### Tuning the mean nearest-neighbour distance of WMoS4 (single layer) by adjusting the strain along the line at right angles to a shortest lattice vector under uniaxial stress

We want to find the strain along the line at right angles to a shortest lattice vector under uniaxial stress at which WMoS4 (single layer) has a mean nearest-neighbour distance of 2.4220 Å, allowing a tolerance of 0.0008 Å. The calculations use GFN1-xTB in tblite. The available settings for this search are -2, -1, 0, +1 and +2 %, so the answer has to be taken from these alone.

A first calculation at 0 % gives a value of 2.4236 Å. Because stretching a crystal usually moves its atoms apart, a result that is too high tells us which side of the range to try next. We therefore choose -1 % and obtain 2.4196 Å. Since the settings -1 % and 0 % are neighbours and their results bracket the target of 2.4220 Å without either falling within the tolerance, no available setting satisfies the requirement. The closest is 0 %, which gives 2.4236 Å. A straight-line estimate puts the target at about -0.4 %.